The task here is to find, among 13 crystals of space group Immm that contain ruthenium, a crystal whose shear modulus is 56 GPa within 3 GPa. Each candidate is calculated in turn with MACE-MPA-0 in MACE 0.3.16.

The following table gives the mean nearest-neighbour distance for each candidate. All values come from earlier calculations.

| candidate | mean nearest-neighbour distance (Å) |
|---|---|
| NiRu2Si6 | 2.359 |
| Ti2TaRuO8 | 1.985 |
| Mn2Ru3 | 2.619 |
| TaNbRu2O8 | 2.018 |
| TaNbCoRu5 | 2.737 |
| Nb3RuO8 | 2.024 |
| CoRu2Si6 | 2.338 |
| Cu2Ru | 2.520 |
| Rh2Ru | 2.679 |
| Ga3RuC4 | 1.821 |
| IrRu3O8 | 1.979 |
| Ir3RuO8 | 1.980 |
| Mg3RuC4 | 1.828 |

Earlier results for crystals of space group Immm that contain ruthenium show that those with a larger mean nearest-neighbour distance mostly have a higher shear modulus. We use this to guide the choice among the candidates.

Our first calculation is for NiRu2Si6, and the result is 42 GPa.

The result lies below the target, and we therefore turn to a crystal with a larger mean nearest-neighbour distance: Cu2Ru, whose mean nearest-neighbour distance is 2.520 Å. It gives 57 GPa.

This value lies within the tolerance of the target, so this crystal is the one we were looking for.